To find which of 11 crystals of two elements has an effective electron mass of 0.83 mₑ within 0.03 mₑ, candidates are calculated one at a time with r2SCAN in GPAW. The crystal structures had been relaxed with r2SCAN+D3(BJ) before these calculations.

For each candidate, the band gap is already known from earlier calculations:

```
candidate  structure  band gap (eV)
AsF5        P6_3/mmc          5.809
BrF3          Cmc2_1          2.696
InTe            C2/m          1.083
BiF5        P6_3/mmc          2.958
GaSe             R3m          1.473
HfSe2      CdI2 type          0.809
HfS2       CdI2 type          1.350
AsI3             R-3          2.372
AlTe            C2/m          1.793
BaO           P4/nmm          3.920
PtO2       CdI2 type          1.611
```

In earlier results for crystals of two elements, band gap and effective electron mass have mostly risen together, a larger band gap going with a larger effective electron mass. This helps decide which candidate to try.

1. First, GaSe is calculated. Its effective electron mass is 0.14 mₑ.
2. That is too low, so a crystal with a larger band gap comes next: BaO, whose band gap is 3.920 eV. It gives 0.70 mₑ.
3. Too low, so AsF5 is tried next, with a larger band gap of 5.809 eV. Its result is 0.82 mₑ.

This is the crystal the search was looking for, found after three runs.